Using SevenNet with SevenNet-0, the maximum zone-centre phonon frequency without LO shift is calculated for candidates from 14 crystals of space group Pm-3m that contain nitrogen, one at a time, until one reaches 559.77 cm⁻¹ within 10.00 cm⁻¹. Earlier calculations give the following values of volume per atom for the candidates.

\begin{tabular}{lr}
\hline
candidate & volume per atom (Å³) \\
\hline
Ca3PN & 20.867 \\
Mg3GaN & 16.411 \\
V4N & 11.695 \\
Zr3InN4 & 12.396 \\
Li3IrN & 11.550 \\
Cr3GaN & 11.207 \\
TiGa3N4 & 9.799 \\
Ti4C3N & 10.006 \\
Zr3HfN4 & 12.151 \\
Zr3CrN4 & 11.632 \\
Mg3CdN & 17.186 \\
V3CdN & 12.683 \\
Cr4C3N & 8.588 \\
Ca3BiN & 23.805 \\
\hline
\end{tabular}

For crystals of space group Pm-3m that contain nitrogen, previous results indicate that the maximum zone-centre phonon frequency without LO shift is mostly lower where the volume per atom is larger, and the search makes use of this. Starting with Cr3GaN gives a maximum zone-centre phonon frequency without LO shift of 611.35 cm⁻¹. Since the result is above the target, V3CdN is chosen next for its larger volume per atom of 12.683 Å³. Its result is 553.95 cm⁻¹. This meets the target of 559.77 cm⁻¹ to within tolerance, and the search among the crystals ends.